Finding the biaxial strain in the (10-10) plane that gives HfWN2 (P-6) a chosen volume per atom

For HfWN2 (P-6), we look for the biaxial strain in the (10-10) plane at which the volume per atom equals 11.407 Å³ within 0.020 Å³. Each run uses PBEsol in VASP. Our calculations admit no settings other than -1.6, -0.8, 0, +0.8 and +1.6 %.

We start the search at 0 %, which gives 11.338 Å³. So far the value is too low. Given that stretching a crystal usually gives it more volume, the search turns to +0.8 %, where the calculation yields 11.453 Å³. Both 0 % and +0.8 %, two adjacent settings, miss the tolerance, although their results enclose the target 11.407 Å³. The best available choice is +0.8 %, with 11.453 Å³. Linear interpolation between the two results gives about +0.48 % as the point where the target lies.